The question is at which thickness of a film with (001) faces the mean nearest-neighbour distance of SiO2 (rutile) reaches 1.68 Å, within 0.01 Å. We answer it with non-SCC DFTB calculations in DFTB+. For this question, the choice is limited to 4, 6.7, 9.4 and 12.1 Å, since those are the only settings at which runs are possible.

At 12.1 Å, the result is 1.71 Å. Starting from an extreme setting, the first result was too high. Settings on that side are exhausted by definition, so we move inward to 9.4 Å. The result there is 1.70 Å.

Since the last step moved toward the target without reaching it, we go further, to 6.7 Å, and obtain 1.68 Å. That result is close enough to the target, and the search ends.